Aim of this experiment: find, among 12 crystals of space group C2/m that contain oxygen, one with a band gap of 3.2 eV (tolerance 0.2 eV). Method: r2SCAN+rVV10 in the unnamed plane-wave code, one candidate after the other.

The table below lists the formation energy of each candidate, known from earlier calculations.

| candidate | formation energy (eV/atom) |
|---|---|
| Ba2LaNbO6 | -3.36 |
| Sr2Sb2S3O2 | -1.78 |
| Mg4Zn2CdO7 | -2.32 |
| Sr4MnCuO6 | -2.56 |
| Na2Nb4O11 | -2.79 |
| Mg4Cd3O7 | -2.20 |
| Co2As2O7 | -1.31 |
| LiGaCo2O4 | -1.29 |
| Y2Si2O7 | -3.56 |
| Mg4HfSnO8 | -2.92 |
| HfTiO4 | -3.55 |
| AlWO4 | -2.76 |

To guide the choice, we rely on a trend seen in earlier results for crystals of space group C2/m that contain oxygen: where the formation energy is higher, the band gap is mostly smaller.

We start with AlWO4 and obtain a band gap of 1.4 eV. Since we are below the target, we move to a lower formation energy. Y2Si2O7, at -3.56 eV/atom, gives 5.4 eV. From a linear estimate through the two most recent results, the target should lie at a formation energy of about -3.12 eV/atom. The next candidate is Mg4HfSnO8, with -2.92 eV/atom, and it gives 3.8 eV. A straight line through the two latest points gives a formation energy of about -2.68 eV/atom. The nearest candidate left is Na2Nb4O11 (-2.79 eV/atom), which gives 3.2 eV. This crystal is therefore the one we were looking for, and the search ends after four runs.